The task is to find, among 8 crystals that contain germanium, one with an effective hole mass of 0.4 mₑ, give or take 0.1 mₑ. Candidates are calculated one by one with GLLB-SC in GPAW 26.7.0. Each structure had first been relaxed with LDA, a separate method from that used for the calculations themselves.

Here are the candidates alongside their band gap, as found in earlier calculations.

| candidate | structure | band gap (eV) |
|---|---|---|
| Ge2SiN4 | P2_1/m | 4.93 |
| ZrPtGe | half-Heusler | 1.61 |
| Si2Ge3Sn | Imm2 | 0.51 |
| SrLi2GeS4 | I-42m | 3.66 |
| Ge3TeSeS | P3m1 | 0.50 |
| HfPtGe | half-Heusler | 1.48 |
| Ge5Te4S | Cm | 0.65 |
| Zn4SiGe3N8 | P1 | 3.82 |

For crystals that contain germanium, past results indicate that the band gap and the effective hole mass tend to rise together. A larger band gap therefore points to a larger effective hole mass, which informs the next choice.

The search opens with Ge5Te4S, and the result is 0.1 mₑ. Too low, so we turn to a larger band gap, choosing ZrPtGe (1.61 eV), which gives 0.4 mₑ. That settles it: this is the crystal that meets the target of 0.4 mₑ.